Using PBE0@PBE in GPAW 26.7.0, candidates from 16 crystals that contain caesium are calculated in turn to find a minimum direct gap of 7.9 eV, within 0.2 eV. These calculations use structures previously relaxed with PBEsol. Candidates with their known mean atomic mass:

| candidate | structure | mean atomic mass (u) |
|---|---|---|
| Cs2SnBr6 | Fm-3m | 96.0 |
| Cs2GeSnCl6 | P4/m | 67.0 |
| Cs2NaAlCl6 | Fm-3m | 52.8 |
| CsLuS2 | R-3m | 93.0 |
| Cs2Pt3Se2S2 | Fmm2 | 119.2 |
| CsKCl2 | Cmcm | 60.7 |
| Cs2LuAgI6 | Fm-3m | 131.0 |
| CsAu | CsCl type | 164.9 |
| Cs2Pb2I3Br3 | Cmmm | 130.1 |
| Cs2Te | Pnma | 131.1 |
| Cs4SnS4 | P-43m | 86.5 |
| CsNaI2O8 | R-3m | 44.8 |
| Cs2IBrO6 | Cm | 56.9 |
| CsTlP2S6 | Imm2 | 59.2 |
| Cs2SiF6 | Fm-3m | 45.3 |
| CsClO3 | Pnma | 43.3 |

Among crystals that contain caesium, a higher mean atomic mass has mostly gone with a smaller minimum direct gap in earlier results, so that guides which candidate to try. A first calculation for Cs2Pb2I3Br3 gives 2.5 eV. That is below the target, so the next candidate should have a lower mean atomic mass: CsClO3, whose mean atomic mass is 43.3 u. It gives 8.0 eV. The search ends here, with this crystal as the answer.